# Searching crystals that contain palladium for a target net spin moment per atom

We searched 8 crystals that contain palladium for a net spin moment per atom of 2.29 μB within 0.05 μB, calculating one candidate at a time with WC in FLEUR MaX-R8.1. These calculations use structures relaxed with r2SCAN.

Earlier calculations give the density of states near the Fermi level of each candidate:

```
candidate,structure,DOS within 0.2 eV of the Fermi level (states/eV per atom)
Fe2PdPt5,I4/mmm,1.13
FeNiPdPt,P2/m,0.99
CrNiPdPt,P2/m,1.37
MnPd,CsCl type,0.57
Fe3Pd3Pt2,P-4m2,0.91
Fe3Co2Pd,P-3m1,1.11
FeCo2Pd,I4/mmm,1.01
Mn2CoPd,P4/mmm,0.55
```

Among crystals that contain palladium, a higher density of states near the Fermi level has mostly gone with a smaller net spin moment per atom in earlier results. The choice follows this.

1. Starting with MnPd, the net spin moment per atom comes out as 2.21 μB.
2. Below the target, hence Mn2CoPd next, whose density of states near the Fermi level of 0.55 states/eV per atom is lower. Result: 2.26 μB.

That is within tolerance. This crystal is the one looked for, and the search ends.